Finding the pressure at which KLiBi2O6 (R32) reaches a target band gap

At what pressure does KLiBi2O6 (R32) reach a band gap of 0.391 eV, within 0.010 eV? Calculations with PBEsol in CP2K can answer that, as follows. Only the following settings can be run: 0, 3, 6, 9 and 12 GPa.

At 0 GPa the result is 0.228 eV. At an end of the range, the first value was too low. There is nothing further out to try, so the search steps inward to 3 GPa, where the value is 0.280 eV. Drawing a straight line through the last two points puts the target near 9.4 GPa. I used 9 GPa, the closest available setting, and got 0.388 eV. That is within tolerance of the target, so the search stops here.